## Effect of strain along [11-20] under uniaxial stress on the minimum direct gap of MgO (wurtzite), with a target value in view

I search for the strain along [11-20] under uniaxial stress that brings the minimum direct gap of MgO (wurtzite) to 3.41 eV ± 0.01 eV, calculating with PBEsol in VASP. Runs are available at -0.8, 0, +0.8 and +1.6 % and at no other settings.

The first run, at 0 %, gives 3.37 eV.

The value is below the target. To find the direction, I run a second point at -0.8 %, which gives 3.41 eV.

This meets the target within the tolerance, which ends the search after two runs.